Here the task is to pick, out of 12 tellurium-doped crystals that contain phosphorus, one whose substitution energy is 1.42 eV, within 0.10 eV. Each candidate is run separately with r2SCAN in the unnamed code.

For each candidate, the distance to the site's neighbours is available from earlier calculations:

```json
[
  {"candidate": "MgGeP2", "crystal structure": "I-42d", "defect": "Te-doped, cell of 32 atoms", "mean distance to neighbours (Å)": 2.7319},
  {"candidate": "In3AgP2Se2", "crystal structure": "P-4m2", "defect": "Te-doped, cell of 32 atoms", "mean distance to neighbours (Å)": 2.8769},
  {"candidate": "CuPN2", "crystal structure": "I-42d", "defect": "Te-doped, cell of 32 atoms", "mean distance to neighbours (Å)": 2.3703},
  {"candidate": "In3Sb2P", "crystal structure": "P3m1", "defect": "Te-doped, cell of 24 atoms", "mean distance to neighbours (Å)": 2.9264},
  {"candidate": "TiZn3AgP4", "crystal structure": "P-43m", "defect": "Te-doped, cell of 36 atoms", "mean distance to neighbours (Å)": 2.7776},
  {"candidate": "CdP2", "crystal structure": "Pna2_1", "defect": "Te-doped, cell of 24 atoms", "mean distance to neighbours (Å)": 2.6034},
  {"candidate": "Al4SbAs2P", "crystal structure": "P-42m", "defect": "Te-doped, cell of 32 atoms", "mean distance to neighbours (Å)": 2.7258},
  {"candidate": "Ta2WMoP4", "crystal structure": "Amm2", "defect": "Te-doped, cell of 24 atoms", "mean distance to neighbours (Å)": 2.6548},
  {"candidate": "AlInAsP", "crystal structure": "Pmm2", "defect": "Te-doped, cell of 32 atoms", "mean distance to neighbours (Å)": 2.7940},
  {"candidate": "RuP3", "crystal structure": "P-1", "defect": "Te-doped, cell of 48 atoms", "mean distance to neighbours (Å)": 2.4600},
  {"candidate": "Ga2PN", "crystal structure": "P3m1", "defect": "Te-doped, cell of 36 atoms", "mean distance to neighbours (Å)": 2.5431},
  {"candidate": "Zn2Si2As3P", "crystal structure": "C2", "defect": "Te-doped, cell of 32 atoms", "mean distance to neighbours (Å)": 2.6256}
]
```

For tellurium-doped crystals that contain phosphorus, earlier results suggest that a larger distance to the site's neighbours usually comes with a lower substitution energy, so the choice follows that trend.

First up is Te-doped CuPN2, which gives 6.35 eV. Since the result is above the target, I picked Te-doped AlInAsP, with a larger distance to the site's neighbours of 2.7940 Å, and got 1.40 eV. Close enough: this is the crystal that was wanted.